**Searching crystals of space group I-4 that contain selenium for a wanted band gap**

Task: among 14 crystals of space group I-4 that contain selenium, find one with a band gap of 1.283 eV, within 0.080 eV. Each candidate is calculated separately with HSE06@PBE in GPAW. Before these calculations, the structures had been relaxed with another method, PBE. The mean atomic mass of each candidate is already known and is listed below:

```
candidate	mean atomic mass (u)
ZnAlInSe4	75
K2CdSiSe4	67
GaPSe4	69
GaInCdSe4	88
ZnAg2SiSe4	78
Ca2WSeO8	39
K2ZnSiSe4	61
ZnGa2Se4	74
Ag2GePbSe4	101
K2HgSiSe4	78
Li2CdSiSe4	59
Zn4TeSe2S	72
ZnIn2Se4	87
Ga2HgSe4	94
```

To pick the next candidate, we use a trend seen in earlier results for crystals of space group I-4 that contain selenium: a higher mean atomic mass mostly comes with a smaller band gap. The first candidate is GaPSe4, with a band gap of 2.356 eV. Too high. A higher mean atomic mass is needed, so ZnIn2Se4 (87 u) is next, giving 1.702 eV. Next, a linear estimate from the last two results gives a mean atomic mass of about 99 u, so Ag2GePbSe4 (101 u) is calculated. It gives 1.100 eV. The last two results, joined by a straight line, point to a mean atomic mass of about 97 u. Of those left, Ga2HgSe4 with 94 u is nearest. It yields 1.649 eV. The search ends here with no crystal found. The results and the guiding rule indicate that reaching the target of 1.283 eV would need a mean atomic mass between 94 u and 101 u. None of the remaining candidates has a mean atomic mass in that interval. Closest was Ag2GePbSe4, at 1.100 eV.